Crystals of space group P-3m1: search for a given transverse speed of sound

Goal: find among 15 crystals of space group P-3m1 a crystal whose transverse speed of sound is 1.57 km/s, within 0.10 km/s. Each candidate was calculated separately with MACE-MPA-0 in MACE 0.3.16.

The mean nearest-neighbour distance of each candidate was already known from earlier calculations and is listed below.

| candidate | mean nearest-neighbour distance (Å) |
|---|---|
| TiTa2Ru3 | 2.695 |
| VMo3N4 | 2.146 |
| Ta2Co3Si4 | 2.341 |
| CuPdSn2 | 2.695 |
| LuScTi2O6 | 2.036 |
| Zr4Nb2CN5 | 2.264 |
| Al3NiCu2 | 2.520 |
| ScGa2InO6 | 2.003 |
| ZrMoN2 | 2.244 |
| YInCu2O4 | 1.953 |
| TaNb2CN2 | 2.193 |
| TiNb2MoN4 | 2.177 |
| Al6NiAg3 | 2.563 |
| Lu2O3 | 2.216 |
| CuAuSn2 | 2.708 |

We used a trend from earlier results for crystals of space group P-3m1: those with a larger mean nearest-neighbour distance mostly have a lower transverse speed of sound. For LuScTi2O6, the first candidate, the result was 3.20 km/s. This was too high, so a crystal with a larger mean nearest-neighbour distance came next: Ta2Co3Si4, whose mean nearest-neighbour distance is 2.341 Å. It gave 2.72 km/s. Too high. The next candidate, Al6NiAg3, had a larger mean nearest-neighbour distance of 2.563 Å and came out at 2.17 km/s. Since the result was too high, we chose CuAuSn2, with a larger mean nearest-neighbour distance (2.708 Å). Its result was 1.48 km/s. This was the crystal we were looking for, so the search ended after four runs.